The task is to find the strain along [010] under uniaxial stress at which Ti2CN (Pmm2) has a volume per atom of 10.45 Å³. A result within 0.01 Å³ counts. We use PBE in SIESTA 5.4.2. Keep in mind that we cannot pick any setting we like. Runs exist for -0.8, 0, +0.8 and +1.6 % and nothing else.

The first run is at 0 %. It gives 10.38 Å³. We are too low at the moment. Recall that stretching a crystal usually gives it more volume. This points us to +0.8 %, which gives 10.43 Å³. The value improved but has not reached the target. We push on to +1.6 %. This gives 10.48 Å³. So the available settings are not fine enough. The target of 10.45 Å³ falls between the results for +0.8 % and +1.6 %, two neighbours, and both miss. The closer result is for +0.8 %: 10.43 Å³. A linear estimate places the target at about +1.12 %.